Pressure required for a target Fermi velocity of MgAg (CsCl type)

At which pressure does the Fermi velocity of MgAg (CsCl type) reach 12.818 ×10⁵ m/s, within 0.010 ×10⁵ m/s? Calculations with PBEsol in FLEUR MaX-R8.1 answer this. The choice of setting is restricted to 0, 4, 8 and 12 GPa.

First run: 0 GPa, with 12.709 ×10⁵ m/s.
The first run used an extreme setting and gave a value that is too low, which leaves settings on one side only. The next is 8 GPa, giving 12.919 ×10⁵ m/s.
The last two runs, joined by a straight line, reach the target at about 4.2 GPa. The run at 4 GPa, the nearest setting, yields 12.823 ×10⁵ m/s.
The target 12.818 ×10⁵ m/s is met within the tolerance, which ends the search after three runs.